The aim is to find, by calculation with HSE06@PBE in GPAW 26.7.0, the biaxial strain in the (001) plane for which the minimum direct gap of SiGe5N8 (Pm) equals 3.164 eV within 0.020 eV. For the structures themselves, a prior relaxation with PBE was used. Calculations are available at 0, +1, +2 and +3 % and at no other settings.

At 0 %, the starting point, the result is 3.577 eV.
Too high a value from the first run, made at the end of the available range, leaves only one direction open. The next run therefore uses +1 % and gives 3.457 eV.
According to a straight line through the two most recent results, the target lies at about +3.4 %. Since the nearest setting available is +3 %, the next run is made there and gives 3.162 eV.
With this result inside the tolerance, the search stops here, having taken three runs.